I was looking for one among 16 crystals that contain selenium with a band gap of 3.073 eV, to within 0.200 eV. Each candidate was calculated in turn in SIESTA 5.4.2 using PW91. The geometries came from an earlier relaxation with r2SCAN. Each candidate's mean atomic mass was known in advance and is given here.

| candidate | structure | mean atomic mass (u) |
|---|---|---|
| ZnCd7Se8 | P3m1 | 92.75 |
| Pb5Se2S3 | Immm | 129.01 |
| Cs2CdSe2O6 | R-3m | 57.47 |
| Rb2CdSe2O6 | R-3m | 48.84 |
| Cd2TeSe | R-3m | 107.85 |
| K2CdSe2O6 | R-3m | 40.41 |
| CdPb2Te2Se | I4mm | 143.50 |
| Mg3Zn2HgSe2S4 | Cm | 57.54 |
| Zn5HgSe2S4 | Cm | 67.81 |
| ZrHfSe4 | Cmmm | 97.60 |
| Bi2Se | P-3m1 | 165.64 |
| Zr3HfSe8 | Pmmm | 90.33 |
| Sn4Pb2Se5S | Cm | 109.68 |
| Na2CdSe2O6 | R-3m | 37.48 |
| Mg5HgSe2S4 | Cm | 50.69 |
| Tl2CdSe2O6 | R-3m | 70.46 |

In earlier results for crystals that contain selenium, the band gap was mostly smaller when the mean atomic mass was higher, which I used to pick the next candidate.

The first candidate was Sn4Pb2Se5S, and its band gap came out as 0.210 eV. That was too low, so I took a crystal with a lower mean atomic mass next: K2CdSe2O6, with a mean atomic mass of 40.41 u. It gave 3.788 eV. Joining the last two results with a straight line gave about 54.25 u for the mean atomic mass needed. I picked Cs2CdSe2O6 (57.47 u), the nearest one left, and got 3.664 eV. The result was above the target, so the next candidate needed a higher mean atomic mass. I chose Tl2CdSe2O6 (70.46 u), which gave 3.018 eV. Since that was close enough to 3.073 eV, this crystal was the one sought.